### Finding the biaxial strain in the (010) plane that gives TaCu (C2/m) a chosen density

At what biaxial strain in the (010) plane does the density of TaCu (C2/m) reach 13.36 g/cm³, within 0.01 g/cm³? We answer this with calculations using optB88-vdW in SIESTA 5.4.2. Only the following settings are available for runs: -1, 0, +1 and +2 %.

A first calculation at +1 % yields 13.17 g/cm³.

Our current result is too low. We know that stretching a crystal usually lowers its density, and this tells us to move to 0 %. There the value is 13.27 g/cm³.

Drawing a straight line through the last two results, we expect the target near −0.9 %. We run at −1 %, the closest setting available, and obtain 13.37 g/cm³.

The value falls within the tolerance, so no further runs are needed. In all, the search took three runs.